Of 11 crystals of three elements, one is sought whose formation energy comes to -1.65 eV/atom, within 0.08 eV/atom. Each candidate is calculated in turn with PBEsol in VASP. For each candidate, the mean atomic mass is already available:

| candidate | structure | mean atomic mass (u) |
|---|---|---|
| Hf4CN | Cmmm | 123 |
| Ta3Ru2W | P4/mmm | 155 |
| K4I3Cl | Pm-3m | 72 |
| Zr5AuSn3 | P6_3/mcm | 112 |
| MnInNi2 | Heusler | 72 |
| HfNiGe | half-Heusler | 103 |
| ZrSn3Te8 | R-3m | 122 |
| Hf3Nb2O10 | I4/mmm | 59 |
| ZrTi2Si2 | I4/mmm | 49 |
| TiC2O6 | C2 | 19 |
| ZnSiO3 | Amm2 | 28 |

Earlier results for crystals of three elements show that those with a higher mean atomic mass mostly have a higher formation energy. This guides the choice among the candidates. Starting with Zr5AuSn3, the result is -0.67 eV/atom. Since the value lies above the target, K4I3Cl is chosen next for its lower mean atomic mass of 72 u. It yields -1.68 eV/atom. Its result meets the target of -1.65 eV/atom within the tolerance, and the search among the crystals ends.